### The lattice parameter a of AlN (wurtzite) as a function of share of Al replaced by In

At what share of Al replaced by In is the lattice parameter a of AlN (wurtzite) equal to 3.320 Å, within 0.020 Å? We settle this with PBEsol calculations in the unnamed plane-wave code. In this set of calculations, runs are possible at 0, 25, 50, 75 and 100 % and nowhere in between.

Starting at 25 %, we obtain 3.215 Å. This lies below the target. To see which way the value moves, we run at 75 % as well and get 3.425 Å. A straight line through the last two runs reaches the target at about 50 %. The nearest available setting is 50 %, and it gives 3.325 Å. That is within the tolerance, so the search ends here after three runs.